### A search for a given formation energy among crystals of space group Pc

Using VASP with r2SCAN, candidates from 12 crystals of space group Pc are calculated one by one until the formation energy matches -0.647 eV/atom within 0.100 eV/atom. Below, the known mean atomic mass of each candidate is listed:

\begin{tabular}{lr}
\hline
candidate & mean atomic mass (u) \\
\hline
Ti2SiGe3 & 56.95 \\
In4Sb2AsP & 101.09 \\
ZrSnS4 & 56.36 \\
ZnAg2SiO4 & 46.65 \\
PdPtSiGe & 100.55 \\
LuTaO4 & 69.99 \\
InAgTeSe & 107.32 \\
Zn2SiGeAs4 & 66.40 \\
Li2MnSnS4 & 39.47 \\
Cd2Sn2AsP3 & 78.76 \\
TiSeS & 52.97 \\
Li2AlGaO4 & 21.82 \\
\hline
\end{tabular}

Among crystals of space group Pc, earlier results show that a higher mean atomic mass mostly goes with a higher formation energy. We use this to choose the next candidate.

We start with Zn2SiGeAs4. Its formation energy comes out as -0.246 eV/atom. Since the result is too high, we pick a crystal with a lower mean atomic mass, namely ZrSnS4 (56.36 u), and get -0.985 eV/atom. From a linear estimate based on the last two results, the target lies near a mean atomic mass of 60.95 u. We take Ti2SiGe3 (56.95 u) and get -0.416 eV/atom. Here the search comes to an end without finding a suitable crystal. Based on the results and on the rule used to choose candidates, a mean atomic mass between 56.36 u and 56.95 u would be needed, but none of the untried candidates has one. For reference, the closest result was for Ti2SiGe3, at -0.416 eV/atom.